The biaxial strain in the (0001) plane at which W2TeSe2S (P3m1) reaches a chosen mean nearest-neighbour distance

The task is to find the biaxial strain in the (0001) plane at which the mean nearest-neighbour distance of W2TeSe2S (P3m1) reaches 2.5212 Å, within 0.0008 Å. We answer it with HSE06+D3 calculations in VASP. Calculations are available only at -0.8, 0, +0.8 and +1.6 %, so the answer has to be chosen from among these settings.

We begin at 0 % and obtain 2.5104 Å. We know that stretching a crystal usually moves its atoms apart. With the value so far too low, this tells us to continue with +1.6 %, and that run yields 2.5211 Å. This meets the target of 2.5212 Å: at +1.6 % the result is 2.5211 Å, after two runs in all.